## Matching a wanted longitudinal speed of sound among crystals of space group Cm

We search 13 crystals of space group Cm for a longitudinal speed of sound of 5.877 km/s, allowing a deviation of 0.070 km/s. The calculations, one candidate at a time, use MACE-MPA-0 in MACE 0.3.16.

The table below lists the mean nearest-neighbour distance of every candidate, taken from earlier calculations.

```
candidate      mean nearest-neighbour distance (Å)
Y2ScNbO7                                    1.9924
Al3GaInAs3P2                                2.4228
Zr3NbW2N6                                   2.2162
B3AsP2                                      1.9929
WMoSbAsP2                                   2.4579
Si3Ge3SnC                                   2.1498
ScAlGa6In4N12                               1.9879
AlGa2As3                                    2.4790
Mg5SeS4                                     2.4834
La3ScO6                                     2.2254
ZrTa3Nb2N3                                  2.1715
ZnHg3Se4                                    2.6036
CoPd2Pt                                     2.6755
```

Earlier results for crystals of space group Cm show that those with a larger mean nearest-neighbour distance mostly have a lower longitudinal speed of sound, and we use this to guide the choice of candidates.

We start with La3ScO6, whose longitudinal speed of sound comes out as 5.437 km/s. The result lies below the target. Following the rule of thumb, we pick a crystal whose mean nearest-neighbour distance is smaller, namely ZrTa3Nb2N3 (2.1715 Å), and obtain 5.847 km/s. The calculation for ZrTa3Nb2N3 gives 5.847 km/s, within the tolerance, so we stop here after two runs.